Screening of crystals of three elements for a given mean nearest-neighbour distance

Calculations with PBEsol in SIESTA 5.4.2 are used to find which of 12 crystals of three elements has a mean nearest-neighbour distance of 2.363 Å to within 0.030 Å, treating one candidate at a time.

The following table lists the candidates with their previously known mean atomic mass.

```
candidate     structure  mean atomic mass (u)
Hf3SiO8             R-3                    58
Co3Ag3Sn2          Pmm2                    92
Na3NbO8           I-42m                    24
In2BiSb            Pmm2                   140
Al6PN5             P31m                    22
Ni3Ag3Sn2            Pm                    92
CoPdSi     half-Heusler                    64
Nb2CO             P-6m2                    53
Mn3Ni2Pt           Pmma                    80
Mg2TeS             P3m1                    52
Nb6As5P           P-62m                    80
Na2MgF4          I4/mmm                    21
```

Earlier results show a trend for crystals of three elements: those with a higher mean atomic mass mostly have a larger mean nearest-neighbour distance. Candidates are chosen with this in mind.

1. The search starts with Mn3Ni2Pt, for which the calculation gives 2.506 Å.
2. To bring the result down, a candidate with a lower mean atomic mass is needed. The next calculation is for CoPdSi, with a mean atomic mass of 64 u, and gives 2.359 Å.

This satisfies the tolerance, so the crystal is the one sought. The search required two runs in total.